Using GPAW 26.7.0 with WC, I went through 16 crystals that contain fluorine one at a time to find one with a minimum direct gap of 4.957 eV, within 0.200 eV. Structures: relaxed earlier with r2SCAN, then used as they were.

The mean atomic mass is already known for each candidate:

```
candidate            mean atomic mass (u)
Na3InF6 (Fm-3m)                     29.78
BiOF (P4/nmm)                       81.33
Na3ScBr4F2 (I4/mmm)                 47.15
Na3ScF6 (Fm-3m)                     22.79
NaLiMg2F6 (Amm2)                    19.25
AlAgPt2F12 (P-1)                    47.06
CsScTl2F6 (I4/m)                    70.06
AlCuPt2F12 (P-1)                    44.29
Ca3PbF8 (Pm-3m)                     39.95
K2SnPbF6 (P4/mmm)                   51.81
SrF2 (fluorite)                     41.87
Na3ScI4F2 (I4/mmm)                  65.95
BiOF (R-3m)                         81.33
AlAuPt2F12 (P-1)                    52.63
Na3AlF6 (Fm-3m)                     20.99
Na3GaF6 (Fm-3m)                     25.27
```

Past results on crystals that contain fluorine point one way. A higher mean atomic mass usually comes with a smaller minimum direct gap, and that helps decide what to try.

1. CsScTl2F6 goes first and comes out at 4.134 eV.
2. The result is below the target, so the next candidate should have a lower mean atomic mass. AlAuPt2F12 has 52.63 u and comes out at 1.030 eV.
3. With AlAuPt2F12, the result moved off target despite its mean atomic mass. The search goes on. Being below the target, this calls for a lower mean atomic mass. NaLiMg2F6, at 19.25 u, gives 7.117 eV.
4. A linear estimate from the two most recent results suggests a mean atomic mass of approximately 31.10 u. The nearest remaining candidate is Na3InF6, with 29.78 u, which yields 4.977 eV.

This crystal fits the target of 4.957 eV. The search ends here.